The aim was to find the biaxial strain in the (0001) plane that brings the mean nearest-neighbour distance of NbWO4 (P-6m2) to 2.034 Å, within a tolerance of 0.001 Å, on the basis of PBE+D3(BJ) calculations carried out in the unnamed code. Runs can be carried out only at -3, -2, -1 and 0 %, with no intermediate settings.

Starting at 0 %, we obtain 2.058 Å.

It is known that stretching a crystal usually moves its atoms apart. As the value reached so far is too high, the search moves to the side this points to, where -2 % gives 2.041 Å.

The linear estimate based on the last two runs is about -2.8 %, and the closest setting that can be used, -3 %, gives 2.034 Å.

The result lies close enough to 2.034 Å to fall within the tolerance, and no further runs are needed.

The table below lists all of the runs described above, in the order in which they were carried out.

```
strain (%)	mean nearest-neighbour distance (Å)
0	2.058
-2	2.041
-3	2.034
```